## Finding the strain along [1-100] under uniaxial stress that gives MgZn3O4 (P3m1) the wanted transverse strain

Goal: find the strain along [1-100] under uniaxial stress at which the transverse strain of MgZn3O4 (P3m1) is -0.4 %, give or take 0.1 %. The calculations are done with PET-OMAD-S+D3(BJ) in UPET 0.3.1. Runs can only be done at the following settings: -1.6, -0.8, +0.8 and +1.6 %.

Our first run is at -0.8 %, with a result of 0.3 %. Running +1.6 % next gives -0.6 %. The choice of side comes from the fact that a crystal that is stretched in one direction usually shrinks across it, and the value before it was too high. From a straight line through the last two points, the target should be at roughly +1.07 %. At +0.8 %, the nearest setting, we get -0.3 %. That lands within the tolerance, so we are done after three runs.